This search uses r2SCAN in GPAW to find out at which biaxial strain in the (0001) plane the Fermi velocity of WN (wurtzite) comes to 3.804 ×10⁵ m/s, within 0.020 ×10⁵ m/s. The available settings are limited to 0, +1, +2 and +3 %.

Run one is at 0 % and comes out at 4.067 ×10⁵ m/s. Run one used an extreme setting, and its value was too high. That leaves settings on one side only, and +2 % comes next, giving 3.799 ×10⁵ m/s. That falls within tolerance, which finishes the search in two runs.